Search for a prescribed ionisation energy among films that contain silicon

Which of 8 films that contain silicon has an ionisation energy of 7.92 eV, within 0.10 eV? We calculate the ionisation energy one candidate at a time with HSE06@PBE in GPAW. Before these calculations, each structure was relaxed with PBE. Earlier calculations give the band gap of each candidate:

| candidate | crystal structure | film | band gap (eV) |
|---|---|---|---|
| Si4Ge(100) | C2/m | 5.6 Å, H-capped | 2.600 |
| SiS2(110) | I-42d | 10.0 Å | 3.576 |
| SiGe(11-20) | wurtzite | 5.9 Å, H-capped | 2.834 |
| MgSiO3(100) | C2/m | 20.8 Å | 4.955 |
| ZnSiN2(11-20) | R3m | 9.2 Å | 2.462 |
| ZrSiO4(100) | I-4m2 | 7.5 Å | 4.849 |
| SiGe2Sn(110) | I-42d | 6.3 Å, H-capped | 1.833 |
| Si3Sn(11-20) | R3m | 8.1 Å, H-capped | 1.757 |

Earlier results show that films that contain silicon with a larger band gap mostly have a higher ionisation energy. The selection follows this trend.

We start with ZrSiO4(100), whose ionisation energy comes out as 7.10 eV.

Too low. A larger band gap is needed, so MgSiO3(100) (band gap 4.955 eV) is calculated, giving 7.96 eV.

This crystal is the one sought, and the search ends.